# On the biaxial strain in the (10-10) plane required for a chosen density in AlN (wurtzite)

For AlN (wurtzite), we seek the biaxial strain in the (10-10) plane that yields a density of 3.275 g/cm³ to within 0.005 g/cm³, by means of PBE+D3(BJ) calculations in VASP. The search is restricted to the discrete settings -0.8, 0, +0.8 and +1.6 %.

The search begins at +0.8 %, where the value is 3.236 g/cm³.

The present value is too low. Because stretching a crystal usually lowers its density, the appropriate next setting is -0.8 %, and this yields 3.308 g/cm³.

A linear estimate based on the last two runs places the target near -0.07 %. The closest setting available is 0 %, which yields 3.272 g/cm³.

The result agrees with 3.275 g/cm³ to within the tolerance, so the search ends here, after three runs in total.